One of 9 crystals that contain indium is wanted whose mean nearest-neighbour distance is 2.1824 Å within 0.0300 Å. The mean nearest-neighbour distance comes from PBE runs in VASP, one crystal per run.

For all candidates, the mean atomic mass is known in advance:

| candidate | mean atomic mass (u) |
|---|---|
| TaInO4 (Cmmm) | 60.0 |
| InCuSn2 (P-6m2) | 103.9 |
| Y6ScInN8 (C2/m) | 50.3 |
| In2Ni3Sb2 (C2/m) | 92.7 |
| AlIn2SbN2 (Imm2) | 67.7 |
| HfIn (CsCl type) | 146.7 |
| CaIn2SbP (P6_3mc) | 84.5 |
| Sc4AlInN6 (C2/m) | 33.8 |
| NaInGeS4 (P6_3) | 48.4 |

Guide for the choice: in earlier results for crystals that contain indium, the mean nearest-neighbour distance was mostly larger where the mean atomic mass was higher.

The calculation for CaIn2SbP, the first candidate, yields 2.8266 Å.

The result is above the target. We move to a lower mean atomic mass and take Sc4AlInN6 (33.8 u), which gives 2.1963 Å.

That is the crystal sought. Search complete after two runs.